# A target refractive index among crystals of space group P-3m1

Among 15 crystals of space group P-3m1, we look for one with a refractive index of 1.569 ± 0.050. Candidates are calculated one by one with PBEsol in Quantum ESPRESSO. The minimum direct gap of each candidate is known from earlier calculations and listed below.

```
candidate   minimum direct gap (eV)
Rb3BrCl2                       4.43
SrCa2Te3                       2.35
ZnCd2F6                        3.34
BaMg2P2                        1.70
K2GeF6                         6.07
KTlI2                          2.79
SrCa2S3                        2.89
CaBe2N2                        2.86
Cs3As2Cl9                      2.40
Sc2Al3InN6                     1.91
K2BaS2                         2.81
CaMg2Sb2                       1.38
Cs3BrCl2                       4.56
SrCa2Se3                       2.73
SrCa2As2                       1.74
```

The choice uses a trend from earlier results for crystals of space group P-3m1: where the minimum direct gap is larger, the refractive index is mostly lower. Starting with K2BaS2, the calculation gives 1.973. The result is above the target. A larger minimum direct gap is needed, so ZnCd2F6 (3.34 eV) comes next and gives 1.703. Since the value is too high, the next candidate has a larger minimum direct gap: Rb3BrCl2, with 4.43 eV. Result: 1.569. This matches the target of 1.569, so this crystal is the one sought. The search ends after three runs.